**Finding the biaxial strain in the (001) plane that gives Hf6CoNi3Si6 (Cm) a chosen volume per atom**

The question is: what biaxial strain in the (001) plane brings the volume per atom of Hf6CoNi3Si6 (Cm) to 15.374 Å³, to within 0.030 Å³? The calculations use PET-OMat-S in UPET 0.3.1. Runs can be done at -1.5, -0.75, 0, +0.75 and +1.5 %, and at no other setting.

Starting at -0.75 %, the calculation gives 15.115 Å³.
The next run uses +0.75 % and gives 15.388 Å³. This choice follows from two facts: the value so far is too low, and stretching a crystal usually gives it more volume.
The value is close enough to the target of 15.374 Å³, so no further run is needed.
If we interpolate between the runs, the setting for exactly 15.374 Å³ is about +0.673 %.